Finding a crystal with a chosen maximum zone-centre phonon frequency without LO shift among crystals that contain lead

There are 14 crystals that contain lead to choose from. We want one whose maximum zone-centre phonon frequency without LO shift is 373 cm⁻¹, within 10 cm⁻¹, and we calculate one candidate at a time with PET-MAD-S 1.6 in UPET.

For every candidate, the mean nearest-neighbour distance is already known from earlier calculations. Here they are.

| candidate | mean nearest-neighbour distance (Å) |
|---|---|
| LiAg2Pb (Heusler) | 2.941 |
| MgPb3Te2Se2 (R3m) | 3.038 |
| Si2GePb3N8 (Pm) | 1.877 |
| PtPb2 (fluorite) | 2.931 |
| Ag4PbP10 (R3m) | 2.303 |
| Sn4PbS5 (I4/mmm) | 2.861 |
| Li2MgPb (Heusler) | 2.929 |
| GeSnPb4 (P3m1) | 2.843 |
| AlPb2PS6 (Fm-3m) | 2.493 |
| Sn2PbSe3 (P-3m1) | 3.032 |
| HgPbBi2 (P3m1) | 2.940 |
| CaPb2Cl6 (I4/mmm) | 2.768 |
| PbS (rock salt) | 2.992 |
| GePbP2 (I-42d) | 2.484 |

Among crystals that contain lead, a larger mean nearest-neighbour distance has mostly gone with a lower maximum zone-centre phonon frequency without LO shift in earlier results. This helps us decide which candidate to try.

Our first calculation is for Si2GePb3N8. The maximum zone-centre phonon frequency without LO shift is 940 cm⁻¹.

Too high. To bring the value down, we move to a larger mean nearest-neighbour distance. The next candidate is CaPb2Cl6 with 2.768 Å, and it gives 274 cm⁻¹.

The value is below the target. We therefore choose AlPb2PS6, which has a smaller mean nearest-neighbour distance of 2.493 Å, and obtain 369 cm⁻¹.

The result lies within the tolerance, so we have found the crystal we wanted after three runs.